### Finding the biaxial strain in the (0001) plane at which ScTlS2 (P6_3/mmc) reaches a target electronic permittivity

The task is to bring the electronic permittivity of ScTlS2 (P6_3/mmc) to 7.964, within 0.020, by changing the biaxial strain in the (0001) plane. Each run is an r2SCAN calculation in the unnamed code. The crystal structures were relaxed beforehand with PBEsol. Only a fixed set of settings can be used. These are -1, 0, +1 and +2 %.

Our first calculation is at +1 %. It yields 8.093. This lies above the target. A second run at -1 % shows the direction. It gives 8.388. A straight line through the last two runs reaches the target at about +1.9 %. The nearest available setting is +2 %. It gives 7.976. This is close enough to 7.964. The search ends after three runs.